Sought: the pressure that gives Mg2ZnCdO4 (R-3m) a minimum direct gap of 2.008 eV ± 0.020 eV. Method: PBEsol. Program: VASP. Calculations are available only at 0, 5, 10 and 15 GPa.

The search begins at 15 GPa with a result of 2.111 eV. The value from the first run, taken at the outermost setting, was too high. This left one side of the range open, and 5 GPa was tried next, with the result 1.883 eV. The straight line through the previous two results meets the target at roughly 10.5 GPa, so the next run is at 10 GPa, the closest setting available. It gives 2.002 eV. This meets the target within the tolerance. No further runs were made.